## Na6GeS (P-6m2): the lattice parameter a as a function of the pressure

The aim is to find the pressure at which Na6GeS (P-6m2) has a lattice parameter a of 4.85 Å, to within 0.01 Å. Each run uses PBEsol in GPAW. Results can be obtained at 0, 1, 2 and 4 GPa, but not at intermediate settings.

At 2 GPa, the starting point, the result is 4.95 Å. So far the result is too high. It is known that pressure usually shortens the lattice parameters. The search therefore moves to 4 GPa, which gives 4.85 Å. With the target at 4.85 Å, the result falls within the tolerance. The search therefore stops.